### Search of crystals with the zinc-blende structure for a wanted band gap

A crystal with a band gap of 1.675 eV, within 0.070 eV, was sought among 9 crystals with the zinc-blende structure. The band gap was calculated for one candidate after another with SCAN in VASP. Structural relaxation had been carried out beforehand with PBEsol. For each candidate, the mean atomic mass, which was known beforehand, is given in the following table.

<table>
<tr><th>candidate</th><th>mean atomic mass (u)</th></tr>
<tr><td>PtSe</td><td>137.03</td></tr>
<tr><td>PdSe</td><td>92.70</td></tr>
<tr><td>CdTe</td><td>120.00</td></tr>
<tr><td>InAs</td><td>94.87</td></tr>
<tr><td>CdS</td><td>72.23</td></tr>
<tr><td>SiC</td><td>20.05</td></tr>
<tr><td>ZnTe</td><td>96.49</td></tr>
<tr><td>ZnSe</td><td>72.18</td></tr>
<tr><td>CdSe</td><td>95.69</td></tr>
</table>

The candidates were chosen with the help of earlier results for crystals with the zinc-blende structure, in which a higher mean atomic mass mostly goes together with a smaller band gap.

The first calculation was done for CdTe and gave a band gap of 1.020 eV. Too low a result was obtained, and the next candidate, PdSe, was picked for its lower mean atomic mass of 92.70 u. Its result is 0.000 eV. The rule of thumb did not hold for PdSe: its result lies further from the target. So more than the mean atomic mass counts, and further candidates were calculated. To bring the result up, SiC was taken next, as its mean atomic mass of 20.05 u is lower. It gave 1.713 eV. This crystal is therefore the one that was looked for, and the search was ended there.